### Ag6AsPO8 (P23): volume per atom as controlled by pressure

The aim is to find the pressure at which Ag6AsPO8 (P23) has a volume per atom of 14.4 Å³ (tolerance 0.1 Å³). Calculations were run with PBE+D3 in VASP 6.6.1. The available settings are limited to 0, 4, 8, 12 and 16 GPa.

Run 1 is at 8 GPa and gives 13.2 Å³. The value so far is too low. Since pressure lowers the volume per atom, the next run used 0 GPa, which gave 14.3 Å³. That lies close enough to 14.4 Å³, and the search stops after two runs.